**The Fermi velocity of crystals of space group R3m that contain nitrogen and the selection of a candidate**

To find which of 9 crystals of space group R3m that contain nitrogen reaches a Fermi velocity of 4.9 ×10⁵ m/s within 0.1 ×10⁵ m/s, the candidates are calculated one by one with PBEsol in Quantum ESPRESSO. Relaxed structures were taken from a prior step with PBE. For all candidates, the known mean atomic mass is given in the following table.

| candidate | mean atomic mass (u) |
|---|---|
| HfNbCN | 74.35 |
| HfTiBN | 62.79 |
| AlGaAsN | 46.41 |
| TiNbCN | 41.70 |
| TaNbCN | 74.97 |
| NbCrCN | 42.73 |
| ZrNbCN | 52.54 |
| HfWCN | 97.09 |
| TiCrCN | 31.47 |

Within crystals of space group R3m that contain nitrogen, earlier results show that the Fermi velocity is mostly higher where the mean atomic mass is higher. This tendency guides the selection.

Starting with HfNbCN, the calculation gives 6.6 ×10⁵ m/s. With the value too high, AlGaAsN follows, having a lower mean atomic mass of 46.41 u. It gives 4.9 ×10⁵ m/s. Since the result is close enough to the target of 4.9 ×10⁵ m/s, this is the crystal sought, found after two runs.